The task is to find which of 11 crystals of four elements comes to a formation energy of −3.149 eV/atom, allowing 0.080 eV/atom. The candidates are calculated with PBE in VASP, one at a time. The mean nearest-neighbour distance of each candidate is already known from earlier calculations and is listed in the table below.

| candidate | mean nearest-neighbour distance (Å) |
|---|---|
| Ca2ZnCdO4 (Pm) | 2.1233 |
| ScAuTeS (R3m) | 2.5321 |
| BaSrTi2O6 (Amm2) | 2.0743 |
| GaPb2BiO6 (Fm-3m) | 2.1886 |
| HfCrAlC (P6_3mc) | 2.2431 |
| AlBSbAs (P3m1) | 2.2558 |
| YGaIn2O6 (R3) | 2.0876 |
| Mg4CuBi2Sb3 (Pm) | 2.7933 |
| Mg3Zn2Cd3O8 (Pmm2) | 2.1501 |
| AlCoCuIr (F-43m) | 2.5454 |
| CoPtRuSi6 (Cmmm) | 2.3922 |

For crystals of four elements, previous calculations suggest that a larger mean nearest-neighbour distance usually goes together with a higher formation energy. The search made use of this trend.

1. The first calculation is for Mg3Zn2Cd3O8 and gives −1.673 eV/atom.
2. The result lies above the target, so BaSrTi2O6 is tried next, as its mean nearest-neighbour distance is smaller (2.0743 Å). It gives −3.124 eV/atom.

This is within the tolerance of the target, so this crystal is the one that was looked for.